Using PET-MAD-S 1.6 in UPET 0.3.1, I look for the biaxial strain in its plane at which the mean nearest-neighbour distance of WS2 (single layer) equals 2.440 Å, within 0.001 Å. I can only run the calculations at 0, +0.75, +1.5 and +3 %, so the answer must be picked from these settings.

The first calculation is at 0 %. It gives 2.413 Å. The value so far is too low. Since stretching a crystal usually moves its atoms apart, I know which side to search on, and I try +1.5 % next. It gives 2.426 Å.

I fit a straight line to the last two runs and read off about +3.12 %. The run at +3 %, the nearest available setting, gives 2.440 Å. This is within the tolerance of the target, so I stop here after three runs.

The table below lists all the runs I have just described, in the order in which I made them.

| strain (%) | mean nearest-neighbour distance (Å) |
|---|---|
| 0 | 2.413 |
| 1.5 | 2.426 |
| 3 | 2.440 |